### Searching crystals of space group I-42d for a target heat capacity at 300 K

The question here is which of 13 crystals of space group I-42d has a heat capacity at 300 K of 24.19 J/(K·mol of atoms), within 0.30 J/(K·mol of atoms), with the heat capacity at 300 K calculated for one candidate at a time at the PET-OMAD-S level in UPET 0.3.1.

The table below gives the mean atomic mass of each candidate, which is known beforehand.

| candidate | mean atomic mass (u) |
|---|---|
| ZnGeP2 | 50 |
| ZnSnSb2 | 107 |
| AlAgS2 | 50 |
| MgGeAs2 | 62 |
| GeO2 | 35 |
| GaAlSb2 | 85 |
| GaCuSe2 | 73 |
| MgGeN2 | 31 |
| ZnSnP2 | 62 |
| AgGaS2 | 60 |
| LiPN2 | 16 |
| AlCuS2 | 39 |
| ZnGeAs2 | 72 |

Earlier results for crystals of space group I-42d point to a common trend: where the mean atomic mass is higher, the heat capacity at 300 K is mostly higher as well. This relation guided the choice of candidates. Calculated first, MgGeN2 has a heat capacity at 300 K of 17.48 J/(K·mol of atoms). As the result falls short of the target, the search turns to a crystal with a higher mean atomic mass, namely GaAlSb2 (85 u), and obtains 23.37 J/(K·mol of atoms). Because the last value is too low, ZnSnSb2 is chosen next for its higher mean atomic mass of 107 u, yielding 24.11 J/(K·mol of atoms). This value matches the target of 24.19 J/(K·mol of atoms) within the tolerance, so this crystal is the one sought.